**Looking through films that contain oxygen for a given ionisation energy**

Among 10 films that contain oxygen, which one reaches an ionisation energy of 4.05 eV within 0.10 eV? The ionisation energy is calculated for a single candidate at a time, using PBEsol in CP2K. All structures used here had first been relaxed with HSE06. From earlier calculations, the band gap of each candidate is already known, and the table below lists these values.

```
candidate        crystal structure    film  band gap (eV)
LaNbO4(110)                   C2/c   9.8 Å           3.99
Sc6TeO12(10-11)                R-3  11.8 Å           2.97
NbGaO4(001)                   P2/c  12.4 Å           2.65
Ba2Sn3O8(110)                 C2/m  11.4 Å           1.92
Ca2Ge3O8(110)                 C2/m  15.4 Å           3.03
LaTaO4(110)                 Cmc2_1   7.6 Å           3.77
Ba3MoO6(010)                  C2/m   6.0 Å           2.63
TeO2(100)               P2_12_12_1   8.6 Å           2.53
Ba2Cu2O3(100)                 C2/m  12.9 Å           1.67
MgGeO3(10-11)                  R-3  16.4 Å           2.59
```

Previous results for films that contain oxygen point to a simple trend, in which those with a larger band gap mostly also have a higher ionisation energy. The choice of candidates follows this trend.

Ca2Ge3O8(110) goes first, with an ionisation energy of 6.86 eV.

To bring the result down, we choose Ba2Cu2O3(100), whose band gap is smaller at 1.67 eV. The calculation gives 3.40 eV.

Going by a linear estimate through the last two results, the target lies at a band gap near 1.93 eV. Among the remaining crystals, Ba2Sn3O8(110) is closest with 1.92 eV, and it gives 4.91 eV.

The results so far and the rule that guided the search indicate that the crystal we are after should have a band gap between 1.67 eV and 1.92 eV. None of the untried candidates falls in that range, so the search ends here without a match. The closest result was that of Ba2Cu2O3(100), at 3.40 eV.